**Locating the pressure at which Si5Ge2C5 (P3m1) attains a given lattice parameter a**

To establish the pressure that gives Si5Ge2C5 (P3m1) a lattice parameter a of 2.9620 Å (tolerance 0.0005 Å), a series of r2SCAN+rVV10 calculations was performed with VASP 6.6.1. Runs are available at 0, 0.5, 1 and 2 GPa and at no other settings.

The first run was performed at 2 GPa and gave 2.9573 Å. The value obtained so far was too low. Since pressure usually shortens the lattice parameters, the next run used 0.5 GPa, which gave 2.9644 Å. From a linear estimate through the last two runs, the target should be reached at roughly 1.01 GPa. At 1 GPa, the closest accessible setting, the value was 2.9617 Å. With this value inside the tolerance, the search was concluded.